**Finding the biaxial strain in the (0001) plane that gives FeSe (NiAs type) a chosen volume per atom**

The question is at which biaxial strain in the (0001) plane the volume per atom of FeSe (NiAs type) reaches 16.414 Å³. A tolerance of 0.030 Å³ is allowed. Calculations with PBE in GPAW answer it. The available settings are -1.5, -0.75, 0, +0.75 and +1.5 %. No others can be used.

The first run is at 0 %. It gives 16.057 Å³.

The value so far is too low. We know that stretching a crystal usually gives it more volume. The next setting is therefore +1.5 %. It gives 16.410 Å³. That lies within the tolerance. The search took two runs.